**The volume per atom of crystals of four elements and a search for a target value**

Which of 13 crystals of four elements has a volume per atom of 13.10 Å³, within 0.80 Å³? We calculate the volume per atom with PET-OMAD-S in UPET, one candidate at a time. Each candidate comes with a known mean atomic mass, listed here:

| candidate | mean atomic mass (u) |
|---|---|
| Hf4Ta5VSi6 (P3) | 114.89 |
| Al2Ga2AsP3 (Amm2) | 45.16 |
| Al4In4Sb7As (Fmm2) | 93.40 |
| MgZnMo2O8 (P2) | 34.13 |
| MgZn3Se2S2 (P3m1) | 55.31 |
| CsK3I2Cl2 (I4/mmm) | 71.86 |
| Zn4TeSe2S (Cm) | 72.39 |
| ZrMoSnC (Pmm2) | 79.47 |
| Sc2InCuO4 (P-6m2) | 41.53 |
| YSc2Al2N5 (R-3m) | 30.28 |
| ZnCdSeS (R3m) | 72.21 |
| Ga2InAsP2 (Imm2) | 65.19 |
| Ga3In3WO12 (R3) | 48.92 |

Earlier results give us a rule of thumb for crystals of four elements. When the mean atomic mass is higher, the volume per atom is mostly larger too. This guides which candidate we try. We begin with MgZnMo2O8 and get 10.87 Å³. The result is too low. We move to a higher mean atomic mass and take Sc2InCuO4 (41.53 u). It gives 13.42 Å³. This is the crystal we were looking for.